### Screening crystals of space group R-3m by effective electron mass

One at a time, 11 crystals of space group R-3m are calculated with PBE in SIESTA until one reaches an effective electron mass of 0.345 mₑ, within 0.030 mₑ. The table lists the minimum direct gap for each candidate, taken from earlier calculations.

\begin{tabular}{lr}
\hline
candidate & minimum direct gap (eV) \\
\hline
KYF4 & 7.160 \\
Zr4HfO10 & 3.652 \\
Li4AsF & 1.283 \\
AlBN2 & 3.253 \\
NaYF4 & 6.764 \\
Cs4TiSnI12 & 0.296 \\
Hf5GeN8 & 0.718 \\
Sc4InN5 & 1.426 \\
NaLiSb2F12 & 4.063 \\
SrZn3O4 & 1.678 \\
Zn2Al3InO8 & 2.814 \\
\hline
\end{tabular}

Within crystals of space group R-3m, earlier results indicate that the effective electron mass is mostly larger where the minimum direct gap is larger. This guides which candidate comes next.

1. For Zr4HfO10, the first candidate, the effective electron mass comes out as 0.892 mₑ.
2. A smaller minimum direct gap should lower the result, so Cs4TiSnI12 (0.296 eV) follows and gives 0.333 mₑ.

This crystal is the one sought, and the search ends.